**Finding the biaxial strain in the (0001) plane that gives NaCNO (R3m) the wanted density**

Here the target is a density of 1.915 g/cm³ for NaCNO (R3m), within 0.005 g/cm³, and the quantity we vary is the biaxial strain in the (0001) plane. Calculations are done with r2SCAN in VASP 6.6.1. Keep in mind that calculations are available only at -1.5, -0.75, 0, +0.75 and +1.5 %, so the answer has to be one of these settings.

We start at 0 % and obtain 1.957 g/cm³. So far the result is too high. Recall that stretching a crystal usually lowers its density. Following that, we try +0.75 % next and obtain 1.934 g/cm³. A linear estimate from the last two points puts the target near +1.37 %. We take the closest setting, +1.5 %, and obtain 1.913 g/cm³. That is within the tolerance, which ends the search after three runs.